**Screening of films that contain nitrogen for a target ionisation energy**

Question: which of 12 films that contain nitrogen has an ionisation energy of 5.335 eV, within 0.060 eV? The ionisation energy is calculated with PBEsol in VASP, one candidate at a time. The crystal structures were relaxed beforehand with r2SCAN. The band gap of each candidate, known from earlier calculations, is listed below.

```
candidate	crystal structure	film	band gap (eV)
P3N5(100)	Imm2	5.2 Å	1.8
CdSiSbN(11-20)	P3m1	9.8 Å	0.7
B4PN3(010)	Cm	6.8 Å	1.1
ScInN2(11-20)	P3m1	8.9 Å	1.2
AlBN2(010)	Pmc2_1	10.1 Å	2.2
CsCSN(100)	Pnma	12.3 Å	4.2
B2PN(11-20)	R3m	8.6 Å	0.2
Al2PN(100)	P-4m2	16.0 Å	0.6
AlBPN(11-20)	P3m1	6.3 Å	1.8
NbN(110)	I4_1md	17.5 Å	0.3
Sc2InN3(010)	Immm	9.2 Å	1.1
Al2GaInN4(100)	I-4	11.3 Å	0.5
```

Earlier results for films that contain nitrogen show that those with a larger band gap mostly have a higher ionisation energy. This guides the choice of candidates.

The first candidate is B2PN(11-20). Its ionisation energy comes out as 4.862 eV. The value is below the target. The next candidate, CdSiSbN(11-20), has a larger band gap (0.7 eV) and gives 4.774 eV. With CdSiSbN(11-20) the result moved away from the target. The dependence on band gap is only approximate, and further candidates are tried. Since the result falls short of the target, the search turns to ScInN2(11-20), whose band gap is larger, at 1.2 eV. Its result is 4.612 eV. The rule fails for ScInN2(11-20), whose result is further from the target. The band gap is not all that counts. Since the result falls short of the target, the search turns to AlBN2(010), whose band gap is larger, at 2.2 eV. Its result is 5.316 eV. This is within the tolerance of the target, so this crystal is the one sought.